Target: a band gap of 2.46 eV, within 0.10 eV, among 15 crystals that contain zinc. Candidates are computed in turn with PBE in GPAW 26.7.0. Each candidate's formation energy, taken from earlier calculations:

\begin{tabular}{lr}
\hline
candidate & formation energy (eV/atom) \\
\hline
ZnCuO2 (Pmc2\_1) & -0.8390 \\
ZnPb5Se2S4 (C2/m) & -0.5044 \\
Zn6Te3SeS2 (P31m) & -0.5655 \\
BaCaZn2Ge2 (P-6m2) & -0.4824 \\
MgZn (R-3m) & 0.0033 \\
Zn2SeS (Pmc2\_1) & -0.7575 \\
Cs2ZnCdBr3Cl3 (P3m1) & -1.4454 \\
ZnBe2Cd4HgSe8 (Cm) & -0.5627 \\
ZnSnO3 (R3c) & -1.5111 \\
Zn4Te2SeS (Pm) & -0.5655 \\
ZnGeO2 (P4/nmm) & -1.0350 \\
MgZn3TeSe2S (Pm) & -0.7415 \\
Mg2ZnPd (Heusler) & -0.4148 \\
ZnHgSe2 (R-3m) & -0.2284 \\
Mg2ZnSiO5 (Cmme) & -2.3805 \\
\hline
\end{tabular}

Since a higher formation energy has mostly meant a smaller band gap for crystals that contain zinc in earlier results, the next candidate is picked by its formation energy. The search starts with Zn4Te2SeS, which gives 0.37 eV. To go up, the next choice is ZnSnO3, whose formation energy of -1.5111 eV/atom is lower. It gives 1.08 eV. The result is too low. Next comes Mg2ZnSiO5, whose formation energy is lower (-2.3805 eV/atom). It gives 2.44 eV. The result meets the target of 2.46 eV, which ends the search with this crystal.